Searching crystals that contain oxygen for a given density

Among 10 crystals that contain oxygen, we seek a density of 4.57 g/cm³, allowing a deviation of 0.20 g/cm³. Calculations with SevenNet-l3i5+D3(BJ) in SevenNet proceed one candidate at a time.

The table below gives the known mean atomic mass of each candidate.

\begin{tabular}{lrr}
\hline
candidate & structure & mean atomic mass (u) \\
\hline
H2O & P4\_2nm & 6 \\
Li8ZrO6 & R-3 & 16 \\
Cu2O & Pn-3m & 48 \\
MgZn2O3 & P3m1 & 34 \\
NaNO3 & R-3c & 17 \\
HfSiO4 & I4\_1/amd & 45 \\
RbHf2AlS4O2 & Cmmm & 63 \\
HgSb2O6 & P-31m & 60 \\
Sr2NbAlO6 & P4/mmm & 39 \\
HfSiO4 & P2\_1/c & 45 \\
\hline
\end{tabular}

For crystals that contain oxygen, previous results indicate that mean atomic mass and density mostly rise together, so that a higher mean atomic mass points to a higher density. This serves as a guide in the search.

The first candidate is NaNO3, and its density comes out as 2.27 g/cm³.

Too low a value calls for a higher mean atomic mass. With 39 u, Sr2NbAlO6 fits, and its calculation yields 5.30 g/cm³.

A linear estimate from the last two results places the target near a mean atomic mass of 34 u. We take MgZn2O3, the closest of those left at 34 u, and obtain 4.66 g/cm³.

With this crystal the search reaches its goal. It takes three runs in all.